## Which biaxial strain in the (110) plane gives WMoO6 (P4cc) the right band gap

The question here is at which biaxial strain in the (110) plane the band gap of WMoO6 (P4cc) reaches 0.31 eV, within 0.03 eV. We'll answer it with PBEsol calculations in VASP. Keep in mind that the choices are -2, -1, 0, +1 and +2 %. We can't do a run at any other setting.

The first run, at −2 %, gives 0.85 eV. Here the first run already used the outermost setting and landed too high. With only one side left to try, we take −1 %, and the result is 0.82 eV. The last step went the right way but not far enough, so we go further, to 0 %. That gives 0.80 eV. The last step helped but fell short. Going on to +1 %, we get 0.54 eV. The linear estimate from the last two runs puts the target at about +1.9 %. At +2 %, the nearest option, we get 0.33 eV. This is close enough to 0.31 eV, within the tolerance, so the search is done after five runs.